Among 10 crystals of space group P-3m1, we search for one with a static permittivity of 12 within 1, calculating each candidate separately with PBEsol in VASP. From earlier calculations we already have the band gap for every candidate:

```
candidate  band gap (eV)
CsRbI2             3.777
Rb2PtF6            2.577
LuScO3             3.652
Cs2GeF6            6.119
SrCa2Se3           1.896
Ag2PtF6            1.704
K2BaS2             2.684
CsRbBr2            4.225
Mg3AsP             1.007
CsRbCl2            4.870
```

To guide the choice, we use a trend from earlier results for crystals of space group P-3m1: those with a larger band gap mostly have a lower static permittivity.

A first calculation on CsRbBr2 returns 6. Too low, then. Next is Rb2PtF6, whose band gap of 2.577 eV is smaller, and it yields 6. To bring the value up, the next candidate has a smaller band gap: Mg3AsP (1.007 eV). It returns 22. The last two results, joined by a straight line, point to a band gap of about 1.988 eV. Nearest among those left is SrCa2Se3 (1.896 eV), which yields 12. That result matches the target of 12, and the search stops after four runs.